### Screening crystals that contain tellurium by volume per atom

Sought is a crystal among 9 crystals that contain tellurium whose volume per atom lies within 0.60 Å³ of 20.11 Å³. Calculations use PBE in the unnamed code, one candidate after another. For all candidates, the mean atomic mass is given below:

| candidate | mean atomic mass (u) |
|---|---|
| Be3Te2O (P4mm) | 50 |
| TiTl2Te3 (P6_3/mcm) | 140 |
| Na3SbTe3 (P2_13) | 82 |
| BeTe6 (P-42m) | 111 |
| SbTe2O (P6/mmm) | 98 |
| Zn2BeTeS2 (P6/mmm) | 55 |
| AsTe2 (Pmmm) | 110 |
| BaTe (zinc blende) | 132 |
| CdTe (NiAs type) | 120 |

To choose the next candidate, use the trend seen earlier for crystals that contain tellurium: those with a higher mean atomic mass mostly have a larger volume per atom. Candidate one, SbTe2O, has a volume per atom of 27.42 Å³. Too high. Next is Na3SbTe3, chosen for its lower mean atomic mass of 82 u, and it gives 32.38 Å³. The rule of thumb fails for Na3SbTe3, whose result moved away from the target. Since mean atomic mass does not settle it alone, the search goes on. Since the value is too high, the search moves to a lower mean atomic mass. The choice is Be3Te2O (50 u), which gives 20.50 Å³. The search therefore ends here, after three runs, with the crystal that reaches 20.11 Å³.